Runs with PBE in Quantum ESPRESSO determine at which thickness of a film with (100) faces the ionisation energy of LiMnAsO4 (I-4) comes to 6.093 eV, within 0.003 eV. Results can be obtained for 5, 7.5, 10 and 12.4 Å, but not for intermediate or other settings.

The first run, at 10 Å, gives 6.084 eV. The value is too low. With a single run the direction is unclear, so a second run is made at 7.5 Å. It gives 6.070 eV. Going the other way, a run at 12.4 Å yields 6.092 eV. This is within tolerance of the target, 6.093 eV, and the search ends after three runs.